I am searching for the biaxial strain in the (001) plane that brings the volume per atom of LiCr4AsO8 (I-4m2) to 10.427 Å³, within 0.005 Å³. Each run is a PBEsol calculation in Quantum ESPRESSO. I can only run the calculations at -1, -0.5, 0, +0.5 and +1 %.

First setting tried: −0.5 %. Result: 10.359 Å³. Result is too low. From physics, stretching a crystal usually gives it more volume. Next I ran 0 %, and it gave 10.390 Å³. Drawing a straight line through the last two points puts the target near +0.60 %. At +0.5 %, the nearest available, the result is 10.409 Å³. The linear estimate from the last two runs is about +0.97 %. I used +1 %, the closest setting, and got 10.429 Å³. Close enough to 10.427 Å³. Search done.